This section looks for the biaxial strain in the (0001) plane at which the band gap of GaIn3Se3S (P3m1) comes to 0.655 eV (to within 0.040 eV). The calculations use r2SCAN+rVV10 in the unnamed code. The choice of settings is limited to -1.2, 0, +1.2 and +2.4 %, and no further values can be calculated.

At 0 %, the starting point, the result is 0.903 eV.

The value is too high. A single run cannot tell us in which direction to move, so we try +1.2 % next, which gives 0.656 eV. That is close enough to the target to count, and the search ends here.